# On the biaxial strain in the (001) plane required for a given strain normal to the plane of BaSrIrO4 (I4mm)

This section seeks the biaxial strain in the (001) plane that brings the strain normal to the plane of BaSrIrO4 (I4mm) to 0.74 % within 0.10 %, using a series of PBEsol calculations in the unnamed code. The set of settings at which calculations were possible is limited to -2.4, -1.2, +1.2 and +2.4 %.

The starting point is +1.2 %, for which the calculation returns -0.66 %. The search has so far produced a value that is too low. As a crystal that is stretched in a plane usually gets thinner across it, the next run is made at -2.4 %, which returns 1.40 %. A linear estimate from the last two runs places the target near -1.2 %. The closest setting that can be used is -1.2 %, and there the value is 0.69 %. Since this agrees with the target of 0.74 % to within the tolerance, the search concludes after three runs.